The question was at which strain along [100] under uniaxial stress the transverse strain of TaCoIrRu (Pmmm) reaches -0.254 %, within 0.060 %. It was answered by calculations with PBEsol in CP2K. No runs can be made at settings other than -1.6, -0.8, +0.8 and +1.6 %.

A value of 0.619 % was obtained from the first run, at -1.6 %.

The run so far gave a value that is too high, and a crystal that is stretched in one direction usually shrinks across it. This points towards +0.8 %, which was run next and gave -0.293 %.

This agrees with the target of -0.254 % within the tolerance. In total, two runs were made.